Which of 12 mercury-doped crystals reaches a change in volume per atom of 4.59 %, within 0.20 %? We answer this with PBEsol in VASP, calculating one candidate at a time. Each candidate already has a distance to the site's neighbours from earlier calculations. The table collects these values.

```json
[
  {"candidate": "GeB12C2", "crystal structure": "Cm", "defect": "Hg-doped, cell of 30 atoms", "mean distance to neighbours (Å)": 2.30},
  {"candidate": "GaIn3S6", "crystal structure": "R3", "defect": "Hg-doped, cell of 30 atoms", "mean distance to neighbours (Å)": 2.71},
  {"candidate": "BN", "crystal structure": "wurtzite", "defect": "Hg-doped, cell of 36 atoms", "mean distance to neighbours (Å)": 2.00},
  {"candidate": "AlGa5As6", "crystal structure": "Pm", "defect": "Hg-doped, cell of 24 atoms", "mean distance to neighbours (Å)": 2.58},
  {"candidate": "Al2Ga3Sb5", "crystal structure": "R3m", "defect": "Hg-doped, cell of 30 atoms", "mean distance to neighbours (Å)": 2.75},
  {"candidate": "Hf2InC", "crystal structure": "P6_3/mmc", "defect": "Hg-doped, cell of 32 atoms", "mean distance to neighbours (Å)": 3.19},
  {"candidate": "La2AlFeO6", "crystal structure": "R-3", "defect": "Hg-doped, cell of 40 atoms", "mean distance to neighbours (Å)": 2.21},
  {"candidate": "AlB2", "crystal structure": "P6/mmm", "defect": "Hg-doped, cell of 24 atoms", "mean distance to neighbours (Å)": 2.52},
  {"candidate": "AlCuCl4", "crystal structure": "P-42c", "defect": "Hg-doped, cell of 24 atoms", "mean distance to neighbours (Å)": 2.50},
  {"candidate": "Al2Ga3InN6", "crystal structure": "P3m1", "defect": "Hg-doped, cell of 48 atoms", "mean distance to neighbours (Å)": 2.20},
  {"candidate": "InAlSb2", "crystal structure": "R3m", "defect": "Hg-doped, cell of 28 atoms", "mean distance to neighbours (Å)": 2.78},
  {"candidate": "AlGaIn3P5", "crystal structure": "R3m", "defect": "Hg-doped, cell of 40 atoms", "mean distance to neighbours (Å)": 2.54}
]
```

Earlier results for mercury-doped crystals show that those with a larger distance to the site's neighbours mostly have a smaller change in volume per atom. This guides the choice among the candidates.

First, we calculate Hg-doped BN and obtain 8.03 %.

The result exceeds the target. We pick Hg-doped AlCuCl4, with a larger distance to the site's neighbours of 2.50 Å, and obtain 4.60 %.

This is the crystal the search looks for, so the search stops.